At what thickness of a film with (110) faces does the minimum direct gap of HgTe (zinc blende) reach 0.68 eV, to within 0.04 eV? We answer this with calculations using PBE in GPAW 26.7.0. Only the settings 4.7, 7, 9.4 and 11.7 Å are open to calculation, and no values in between can be tried.

At 7 Å, the starting point, the result is 0.76 eV. This is too high, and a single run does not tell us which way to go. A second run at 11.7 Å gives 0.41 eV.

With the target between the values at 7 Å and 11.7 Å, the next setting is 9.4 Å. There we find 0.66 eV. This is within the tolerance, and the search ends here after three runs.